Which of the films that contain chlorine has the required electron affinity

The task is to find a crystal with an electron affinity of 3.68 eV, within 0.10 eV, among 8 films that contain chlorine. The electron affinity of each candidate is computed separately with PBE+D3(BJ) in SIESTA 5.4.2.

From earlier calculations, the candidates have the following band gap:

```
candidate       crystal structure                    film  band gap (eV)
Rb2KCl3(110)                    –  8 Å, Rb at the surface          4.692
LiCl(001)               rock salt                  12.7 Å          6.507
K3BrCl2(001)                 Immm                  20.7 Å          4.548
Ag2BrCl(11-20)               R-3m                   5.9 Å          0.899
CsGeBr2Cl(010)                 Cm                  16.0 Å          1.907
RbLaCl4(11-20)               R-3m                   7.6 Å          3.787
KNa2Cl3(110)                    –  8 Å, Na at the surface          3.507
KCl(110)                        –   8 Å, K at the surface          4.542
```

For films that contain chlorine, earlier results indicate that the electron affinity is mostly smaller where the band gap is larger. The choice of candidates follows this trend.

1. The first run concerns KCl(110) and gives 0.74 eV.
2. The result is below target, so a smaller band gap is called for. Ag2BrCl(11-20) has 0.899 eV and comes out at 4.53 eV.
3. The line through the two most recent results reaches the target near a band gap of 1.716 eV. We take CsGeBr2Cl(010) (1.907 eV) and obtain 3.68 eV.

The search therefore ends with this crystal.